We want the biaxial strain in the (001) plane at which BiVO4 (P4/nbm) has a band gap of 2.375 eV. A deviation of up to 0.008 eV is acceptable. The calculations use HSE06 in the unnamed code. Before these calculations, all structures had been relaxed with PBEsol. Runs are available only at -2, -1, 0, +1 and +2 %.

The search starts at 0 %, which gives 2.313 eV.

This value is too low. One run does not show which way to go. So a second run is made at -1 %, and it gives 2.290 eV.

By a linear estimate, the target lies at about +2.7 %. The nearest setting available is +2 %, which yields 2.394 eV.

A straight line through the last two runs reaches the target at about +1.5 %. The nearest available setting is +1 %. It gives 2.352 eV.

+1 % and +2 % are neighbouring settings. The target of 2.375 eV lies between their results. Neither result is within the tolerance. The closest run is +2 %, at 2.394 eV. A straight line between the two results reaches the target at about +1.5 %.